ZnHgSn2O6 (R3): locating the biaxial strain in the (0001) plane that yields a chosen density

For ZnHgSn2O6 (R3), the biaxial strain in the (0001) plane is sought at which the density equals 7.790 g/cm³ to within 0.010 g/cm³. The density is calculated with optB88-vdW using CP2K 2026.2. Calculations could be carried out only at the following settings: -1.2, 0, +1.2 and +2.4 %.

A first calculation was made at 0 %. It gave 7.688 g/cm³.

It is known that stretching a crystal usually lowers its density. As the present value is too low, the search moved to −1.2 %, which gave 7.785 g/cm³.

The target is thus met within the tolerance, and the search concludes.